Wanted is the biaxial strain in the (0001) plane at which the density of Ru4SiGe3 (R3) comes to 9.95 g/cm³, give or take 0.01 g/cm³. The answer comes from calculations with SevenNet-0+D3(BJ) in SevenNet. The available settings are limited to -2.25, -1.5, -0.75 and 0 %.

The search begins at -2.25 %, which gives 10.08 g/cm³.

So far the value is too high. It is known that stretching a crystal usually lowers its density. This points to -0.75 % as the next setting. The result is 9.95 g/cm³. This matches the target of 9.95 g/cm³ within the tolerance. The search stops here.